## Worked example: searching films with (11-20) faces for a given band gap

The task is to find, among 15 films with (11-20) faces, a crystal whose band gap is 4.32 eV within 0.10 eV. Each candidate is computed in turn with r2SCAN+D3(BJ) in the unnamed code.

The mean nearest-neighbour distance of each candidate is known from earlier calculations and is listed in the table below.

```json
[
  {"candidate": "Ag(11-20)", "crystal structure": "P6_3/mmc", "film": "4.3 Å", "mean nearest-neighbour distance (Å)": 2.83},
  {"candidate": "VSi2(11-20)", "crystal structure": "P6_222", "film": "9.8 Å", "mean nearest-neighbour distance (Å)": 2.44},
  {"candidate": "GaInS3(11-20)", "crystal structure": "R3c", "film": "6.4 Å", "mean nearest-neighbour distance (Å)": 2.32},
  {"candidate": "CuScO2(11-20)", "crystal structure": "P6_3/mmc", "film": "8.1 Å", "mean nearest-neighbour distance (Å)": 1.87},
  {"candidate": "Al3GaO6(11-20)", "crystal structure": "R-3", "film": "9.8 Å", "mean nearest-neighbour distance (Å)": 1.80},
  {"candidate": "MgMoN2(11-20)", "crystal structure": "P6_3/mmc", "film": "7.2 Å", "mean nearest-neighbour distance (Å)": 2.00},
  {"candidate": "KYS2(11-20)", "crystal structure": "R-3m", "film": "6.1 Å", "mean nearest-neighbour distance (Å)": 2.77},
  {"candidate": "ScGaCu2O4(11-20)", "crystal structure": "P-3m1", "film": "7.7 Å", "mean nearest-neighbour distance (Å)": 1.87},
  {"candidate": "InBiO3(11-20)", "crystal structure": "R3c", "film": "11.7 Å", "mean nearest-neighbour distance (Å)": 2.12},
  {"candidate": "ScInN2(11-20)", "crystal structure": "R-3m", "film": "11.5 Å", "mean nearest-neighbour distance (Å)": 2.19},
  {"candidate": "NaAuSe(11-20)", "crystal structure": "P6_3/mmc", "film": "8.8 Å", "mean nearest-neighbour distance (Å)": 2.60},
  {"candidate": "GaHgSbTe(11-20)", "crystal structure": "R3m", "film": "6.6 Å", "mean nearest-neighbour distance (Å)": 2.65},
  {"candidate": "HfP(11-20)", "crystal structure": "P6_3/mmc", "film": "9.1 Å", "mean nearest-neighbour distance (Å)": 2.51},
  {"candidate": "LiSbO3(11-20)", "crystal structure": "R-3", "film": "7.8 Å", "mean nearest-neighbour distance (Å)": 1.95},
  {"candidate": "LiTaO3(11-20)", "crystal structure": "R3c", "film": "7.7 Å", "mean nearest-neighbour distance (Å)": 1.90}
]
```

Among films with (11-20) faces, earlier results show that the band gap is mostly smaller where the mean nearest-neighbour distance is larger. This rule guides the search.

A first calculation on Ag(11-20) returns 0.00 eV.

Too low, then. Next is Al3GaO6(11-20), whose mean nearest-neighbour distance of 1.80 Å is smaller, and it yields 4.28 eV.

Since this crystal meets the target, the search is complete after two runs.